# Finding the biaxial strain in the (10-10) plane that gives Sc2AlN3 (P-3m1) a chosen maximum zone-centre phonon frequency without LO shift

The question is at which biaxial strain in the (10-10) plane the maximum zone-centre phonon frequency without LO shift of Sc2AlN3 (P-3m1) reaches 672 cm⁻¹, within 1 cm⁻¹. We answer it with PBEsol calculations in VASP. The runs can only be carried out at the following settings: 0, +1, +2 and +3 %.

We start at +1 % and obtain 688 cm⁻¹. Too high. To learn the direction, we make a second run at 0 %, which yields 698 cm⁻¹. From a linear estimate through the two most recent runs, the target should lie at about +2.6 %. The next run is at +3 %, the nearest available setting, and gives 671 cm⁻¹. This lies within the tolerance around the target of 672 cm⁻¹, so the search ends after three runs.